The question is at which biaxial strain in the (100) plane the band gap of AlGa5N6 (Cm) reaches 2.739 eV, within 0.040 eV. I answered it with HSE06@PBE calculations in GPAW 26.7.0. Before these calculations, the structures had been relaxed with a different method, PBE. The choice is limited to 0, +1.5, +3 and +4.5 %, so any answer has to be one of those.

A first calculation at 0 % comes out at 3.293 eV. Too high on the first try, and that try was already at one end of the range. So the remaining candidates all lie on one side, and the next run uses +3 %, giving 2.735 eV. That is within the tolerance, so the search stops here.